**Matching a required mean nearest-neighbour distance across crystals of space group I-4m2**

Which of the 13 crystals of space group I-4m2 has a mean nearest-neighbour distance of 2.0122 Å, within 0.0400 Å? To answer this, candidates were calculated one after another with r2SCAN in VASP. The mean atomic mass of every candidate is known in advance and is given in the following table.

| candidate | mean atomic mass (u) |
|---|---|
| CsAlF4 | 39.31 |
| Hf2SiGeO8 | 48.81 |
| CdHg4Te5 | 155.28 |
| Ga3B2N5 | 30.08 |
| Ga2InAs2P | 72.51 |
| Ga2InSb2P | 88.13 |
| Zn2CdS3 | 56.56 |
| Hg3Te2Se | 155.99 |
| MgScSe2I | 70.82 |
| Zn2CdO3 | 48.53 |
| Sc2InN3 | 41.13 |
| CdCo4O5 | 42.81 |
| Al5As3P2 | 42.16 |

Among crystals of space group I-4m2, earlier results show that a higher mean atomic mass generally goes with a larger mean nearest-neighbour distance. This trend guided the choice of candidates.

1. The initial candidate was Ga2InAs2P, whose mean nearest-neighbour distance came out at 2.4567 Å.
2. The result lies above the target. The next candidate, CsAlF4, has a lower mean atomic mass (39.31 u) and gave 1.9119 Å.
3. A linear estimate based on the two latest results puts the target near a mean atomic mass of 45.42 u. The nearest remaining candidate is CdCo4O5, with 42.81 u, which yielded 1.9919 Å.

As the value lies within the tolerance, this is the crystal sought, found after three runs.